Calculations with PBEsol in the unnamed code serve to determine the pressure at which LiNbO2 (P6_3/mmc) reaches a shortest interatomic distance of 2.075 Å, within 0.004 Å. The accessible settings are limited to -2, -1, 0, 0.3, 0.7, 1.5, 3, 5, 7.5 and 10 GPa, and no intermediate values can be run.

A first run at 1.5 GPa yields 2.095 Å. It is known that pressure usually brings the atoms closer together. With the current value too high, the search moves to 10 GPa, and the run returns 2.044 Å. The last two runs, joined by a straight line, put the target near 4.83 GPa. 5 GPa is the closest available setting and gives 2.072 Å. That result lies within the tolerance, so the search stops here after three runs.